Among 11 crystals that contain oxygen, I searched for a density of 6.993 g/cm³ within 0.100 g/cm³, running r2SCAN in VASP for one candidate at a time. Known beforehand for each candidate is its mean atomic mass:

```
candidate,structure,mean atomic mass (u)
ZrNbGe2O6,P4/mmm,42.54
SrGeO3,P6_3mc,41.65
TaVBi2O8,I-4m2,64.82
PbSbNO2,P4/mmm,74.99
KBe2BCl2O3,R32,20.76
Cu6AsPO8,P23,38.45
ZnIn2SnO6,P-6m2,50.97
Zn2Ag4Si2S5O3,P1,51.67
IrMo3O8,P2/m,50.67
Mn2FeNiO6,R3,32.04
Zr2AlAgO6,Pmm2,41.33
```

Among crystals that contain oxygen, a higher mean atomic mass has mostly gone with a higher density in earlier results, so the search uses that. I started with PbSbNO2. Result: 9.370 g/cm³. Too high. Moving to a lower mean atomic mass, I ran Zn2Ag4Si2S5O3 (mean atomic mass 51.67 u) and got 4.828 g/cm³. From a straight-line estimate the target should lie at a mean atomic mass of about 62.79 u. Next is TaVBi2O8 (64.82 u), giving 7.134 g/cm³. Result after three runs: no hit. Based on the values so far and the search rule, the crystal being sought should have a mean atomic mass between 51.67 u and 64.82 u, but none of the untried candidates falls in that range. Closest was TaVBi2O8 at 7.134 g/cm³.